The electronic permittivity is to be calculated, candidate by candidate, for 13 crystals of space group Amm2 that contain oxygen until one matches 6.90 within 0.10. All runs use PBEsol in VASP 6.6.1.

For each candidate, the minimum direct gap is known from earlier calculations and is listed below.

```
candidate	minimum direct gap (eV)
NbAlPb2O6	1.3
TiGeO3	2.3
Y3BiSe2O4	2.1
BaSiO3	3.4
Mg3CdO4	1.7
Hf3TiO8	2.9
BaHf2PbO6	3.9
CsNbO3	4.2
LiNbO3	3.3
KNbO3	2.8
NaNbO3	2.9
Zr2HfTiO8	2.9
RbNbO3	2.9
```

Earlier results for crystals of space group Amm2 that contain oxygen show that a larger minimum direct gap mostly goes with a lower electronic permittivity, which guides the choice of candidates. Starting with Hf3TiO8, we obtain an electronic permittivity of 5.86. Since the value lies below the target, we choose TiGeO3, a crystal with a smaller minimum direct gap (2.3 eV). It returns 6.84. This is the crystal sought, and the search ends after two runs.